### Selection of a crystal by minimum direct gap from crystals of four elements

Among 10 crystals of four elements, a crystal with a minimum direct gap of 4.28 eV, within 0.20 eV, was sought by calculating the minimum direct gap of one candidate after another with PBEsol in CP2K. The atomic positions and cell shapes had been optimized beforehand with HSE06. The mean atomic mass of each candidate is already known and is listed in the following table.

```
candidate           mean atomic mass (u)
BaHf2PbO6 (Imm2)                    79.8
ScInB2O6 (R-3)                      27.7
Cd4SiSnO8 (P2/m)                    51.7
Sr2ZnBiP (P2_1/m)                   96.1
ScGaB2O6 (R-3)                      23.2
Ba3Zr2PbO9 (P-3m1)                  63.0
HfCd4SiO8 (P2/m)                    56.0
La2SeNF (C2/m)                      78.0
Ba2ScAl3O8 (P3)                     37.8
ZnCd4Te4Se (I-4m2)                 110.4
```

Among crystals of four elements, a higher mean atomic mass has in earlier results mostly gone with a smaller minimum direct gap, which served as a guide in choosing the next candidate.

A calculation for Ba2ScAl3O8, the first candidate, yields 3.86 eV.

As the value is below the target, ScInB2O6 is chosen next for its lower mean atomic mass of 27.7 u, and it gives 4.34 eV.

This crystal is therefore the one that was sought, and the search ended there.